We search for the share of Ti replaced by Zr at which the volume per atom of HfTi3O8 (C222) equals 11.931 Å³ within 0.100 Å³, using PBEsol in VASP 6.6.1. Runs can only be done at 0, 33.3, 66.7 and 100 %. Nothing in between is available.

At 66.7 %, the first calculation yields 13.379 Å³. This is too high, and a single run does not show which way to go. A second run at 33.3 % gives 12.670 Å³. The last step went the right way but not far enough, so the next run is at 0 %. It gives 11.958 Å³. That is close enough to the target of 11.931 Å³, so the search stops here after three runs.